Choosing among crystals that contain scandium to match a set formation energy

We want to find, among 10 crystals that contain scandium, one with a formation energy of -0.452 eV/atom, give or take 0.050 eV/atom. Candidates are calculated one after another with PET-OMAD-S in UPET 0.3.1.

We already have the mean atomic mass for all the candidates. It is given in the table below.

```
candidate    structure  mean atomic mass (u)
YSc2AlN4          Cmme                  32.7
Sc2ZrAs2Se2       Pmmm                  69.8
Sc3AlPb          Pm-3m                  73.8
YSc2InN4         I-4m2                  43.7
ScTaPb2S6         Pmma                  83.3
Y9Sc2InN12        C2/m                  48.9
ScRuGe           P-62m                  72.9
Sc4InB2N7           Cm                  29.6
Sc2InN3           C2/m                  41.1
ScPb2PS6         Fm-3m                  68.3
```

For crystals that contain scandium, previous results suggest that the formation energy is usually higher when the mean atomic mass is higher. This steers the search.

1. The first candidate is YSc2AlN4, and its formation energy comes out as -1.663 eV/atom.
2. Too low, then, so we look for a higher mean atomic mass and pick Sc3AlPb (73.8 u). The result is 0.072 eV/atom.
3. The result is too high. Choosing a lower mean atomic mass, we take Y9Sc2InN12, whose mean atomic mass is 48.9 u, and get -1.723 eV/atom.
4. From a straight line through the last two results, the mean atomic mass we want is about 66.5 u. The nearest remaining candidate is ScPb2PS6 (68.3 u), giving -0.469 eV/atom.

That matches the target of -0.452 eV/atom, and the search stops after four runs.